Our task is to find, among 10 crystals that contain manganese, a crystal with a density of 14.44 g/cm³, within 0.30 g/cm³. Each candidate is calculated in turn with PET-OMat-S, using UPET 0.3.1. To steer the search we use the mean atomic mass, which is already known for every candidate, as shown in the table below.

| candidate | structure | mean atomic mass (u) |
|---|---|---|
| La2MnAlO6 | R-3 | 45.6 |
| Mn2Fe3Pt3 | Pmm2 | 107.8 |
| MnCo3 | Pmm2 | 57.9 |
| MnFeCo3Pd3 | P2/m | 75.9 |
| Mn2Fe2Ni7Pt5 | I-42m | 100.5 |
| MnFe4SiB2 | I4/mcm | 41.0 |
| MnFeCo2 | P4/mmm | 57.2 |
| MnFe2Co2 | C2/m | 56.9 |
| Mn2FeNi3 | Pmmm | 57.0 |
| MnCdO2 | P4/mmm | 49.8 |

Since earlier results for crystals that contain manganese mostly pair a higher mean atomic mass with a higher density, we can use the mean atomic mass to steer the search among these candidates.

For the first candidate, MnFe4SiB2, the density comes to 6.99 g/cm³.

Since the value is too low, the search turns to a higher mean atomic mass, choosing Mn2Fe3Pt3 (107.8 u). It gives 14.39 g/cm³.

The result lies close enough to the target of 14.44 g/cm³, and this crystal is therefore the one sought.